For 10 crystals of space group P3m1, the question is which one reaches a minimum direct gap of 1.0 eV within 0.1 eV. One candidate after another is calculated with LDA, using CP2K 2026.2. Earlier calculations give the formation energy of each candidate, as listed below.

| candidate | formation energy (eV/atom) |
|---|---|
| ScAl2InN4 | -1.351 |
| ScAlB2N4 | -1.191 |
| AlIn2As3 | -0.284 |
| ZnCd3S4 | -0.709 |
| Ge2SnTe2Se | -0.151 |
| Mg3TeSe2 | -1.034 |
| LaYSe3 | -1.863 |
| Zn5HgTe4Se2 | -0.417 |
| Al2In2AsP3 | -0.370 |
| Zn4TeSe3 | -0.592 |

Previous results show a trend within crystals of space group P3m1: a higher formation energy mostly goes with a smaller minimum direct gap. The search uses this to choose.

The first candidate is Zn5HgTe4Se2, with a calculated minimum direct gap of 0.3 eV. A lower formation energy is needed after this low result, and ScAlB2N4, at -1.191 eV/atom, is calculated next, giving 1.8 eV. A straight line through the last two results places the target at a formation energy of about -0.778 eV/atom. Of the remaining candidates, ZnCd3S4 comes closest (-0.709 eV/atom), and it gives 1.0 eV. Since its value falls within the tolerance, this crystal is the one sought.